Task: among 10 crystals that contain magnesium, find one with a minimum direct gap of 0.502 eV ± 0.100 eV. Candidates are calculated one by one with r2SCAN in GPAW. Earlier calculations give the formation energy of all candidates. They are collected in the following table.

```
candidate       structure  formation energy (eV/atom)
Mg3ZnTe4            P-43m                       −0.92
MgSnTeSe             Ima2                       −0.63
Mg4Te3Se            P-4m2                       −1.15
MgHg2Te3            I-4m2                       −0.50
MgZnCd2Se4             Cm                       −0.94
Mg3CdTe2S2           Cmm2                       −1.15
CaMgHN              I-4m2                       −0.70
MgSiO3               C2/c                       −3.01
Mg3ZnSi2Ge2O12         P1                       −2.51
MgHgTe2               R3m                       −0.63
```

The selection was guided by earlier results for crystals that contain magnesium, according to which those with a higher formation energy mostly have a smaller minimum direct gap.

The search begins with Mg3ZnTe4, which gives 2.437 eV. Since the result is too high, MgHg2Te3 follows, its formation energy being higher at −0.50 eV/atom. It gives 0.582 eV. This result meets the target of 0.502 eV, so the crystal sought has been found, after two runs.